Selecting one of the films that contain silicon by its ionisation energy

Aim: to find which of 11 films that contain silicon has an ionisation energy of 9.577 eV, within 0.200 eV. The ionisation energy is calculated with HSE03 in VASP, one candidate at a time. No relaxation was performed at this stage. The structures had already been relaxed with PBE. The table below lists the band gap of each candidate, taken from earlier calculations.

```
candidate,crystal structure,film,band gap (eV)
TiSiC2(11-20),R3m,4.8 Å,0.6
SiO2(0001),P3_121,7.4 Å,4.8
Si3Sn(11-20),P3m1,"4.1 Å, H-capped",3.2
SiGe2(100),I-4m2,"8.0 Å, H-capped",1.7
SiGe(100),Pmma,"9.9 Å, H-capped",1.6
SiGe5(010),Imm2,"18.2 Å, H-capped",1.0
SiGeN2O(010),Cm,6.0 Å,2.8
SiGeO4(001),P2/c,7.0 Å,4.3
SiC2(11-20),P3m1,5.9 Å,0.8
SiC(11-20),P-6m2,10.8 Å,1.1
HfSiC2(11-20),P3m1,8.3 Å,1.2
```

The choice is guided by earlier results for films that contain silicon: in most of them, a larger band gap is accompanied by a higher ionisation energy. The search starts with HfSiC2(11-20), which gives 3.876 eV. Below target. Next: SiO2(0001), larger band gap (4.8 eV). Result: 9.502 eV. The crystal sought has thus been found, and the search is complete.